This search looks among 12 crystals of space group Pmm2 that contain oxygen for a Young's modulus of 153 GPa within 5 GPa. Each candidate is calculated in turn with SevenNet-l3i5 in SevenNet 0.13.0. Listed here is formation energy for the candidates, as found in earlier calculations.

| candidate | formation energy (eV/atom) |
|---|---|
| ZnCu3O4 | −0.647 |
| TiSnPb2O6 | −1.840 |
| CaTi2PbO6 | −2.725 |
| BaSrZrTiO6 | −3.161 |
| Sr2ZrSnO6 | −2.693 |
| Ca2In2O5 | −2.086 |
| KLaZr2O6 | −3.145 |
| BaSn2PbO6 | −1.773 |
| SrHfTiPbO6 | −2.843 |
| SrZr2PbO6 | −2.815 |
| BaCaZr2O6 | −3.178 |
| Ba5SrGaBiO2 | −1.382 |

For crystals of space group Pmm2 that contain oxygen, earlier results indicate that Young's modulus mostly falls where formation energy is higher. The search uses this to pick candidates.

A first calculation on Ba5SrGaBiO2 yields 33 GPa. The value lies below the target. A candidate with a lower formation energy is needed. BaCaZr2O6, at −3.178 eV/atom, gives 152 GPa. Being within the tolerance, this crystal concludes the search.